Target: a volume per atom of 26.954 Å³ for AlIn4As4P (Cm), within 0.040 Å³. Setting: biaxial strain in the (001) plane. Method: SevenNet-l3i5+D3(BJ) in SevenNet. Calculations are available only at -1, 0, +1 and +2 %.

The search begins at +2 %, with a result of 27.239 Å³. So far the value is too high. The next setting is 0 %, chosen because stretching a crystal usually gives it more volume. It gives 26.695 Å³. Drawing a straight line through the last two results points to about +1.0 %. At the nearest setting, +1 %, the result is 26.968 Å³. The run at +1 % gives 26.968 Å³ and meets the target.